Calculations with r2SCAN+D3(BJ) in GPAW 26.7.0 were used to locate the strain along [100] under uniaxial stress at which the transverse strain of ReMoS4 (Pm) came to 0.275 %, within 0.030 %. Only the settings -1, -0.5, +0.5 and +1 % were available for the calculations.

The first run, at +0.5 %, gave -0.110 %. The result was too low, so the next setting was taken on the side indicated by the relation that a crystal that is stretched in one direction usually shrinks across it. -0.5 % was then calculated, giving 0.148 %. A linear estimate based on the last two runs gave about -0.99 %, and the next calculation was made at the nearest setting, -1 %. It gave 0.282 %. This met the target of 0.275 % within the tolerance, completing the search after three runs.